A crystal with a minimum direct gap of 2.599 eV, within a tolerance of 0.070 eV, is sought among 9 crystals of four elements. Calculations are performed one crystal at a time, with PBEsol in VASP.

The mean atomic mass of each candidate is already known and is listed below.

```json
[
  {"candidate": "SrTi2GeO6", "structure": "P4mm", "mean atomic mass (u)": 35.2},
  {"candidate": "CsGeI2Cl", "structure": "P4/mmm", "mean atomic mass (u)": 99.0},
  {"candidate": "LuSc2BiO6", "structure": "P4/mmm", "mean atomic mass (u)": 57.0},
  {"candidate": "Sc3Al3Ga2N8", "structure": "P3m1", "mean atomic mass (u)": 29.2},
  {"candidate": "LaScIn2O6", "structure": "R32", "mean atomic mass (u)": 51.0},
  {"candidate": "Mg2Cd4Te5Se", "structure": "Pmm2", "mean atomic mass (u)": 101.3},
  {"candidate": "Na2MgC2O6", "structure": "R-3", "mean atomic mass (u)": 17.3},
  {"candidate": "Zn3TeSeS", "structure": "Imm2", "mean atomic mass (u)": 72.5},
  {"candidate": "ScAl2InO6", "structure": "P2_1/c", "mean atomic mass (u)": 31.0}
]
```

The choice of candidates is guided by earlier results for crystals of four elements, in which a higher mean atomic mass mostly goes with a smaller minimum direct gap.

1. Sc3Al3Ga2N8 was calculated first and yielded 2.750 eV.
2. To bring the value down, the search moved to a higher mean atomic mass: ScAl2InO6, with 31.0 u, gave 2.556 eV.

With this result inside the tolerance, the search among the crystals was concluded after two runs.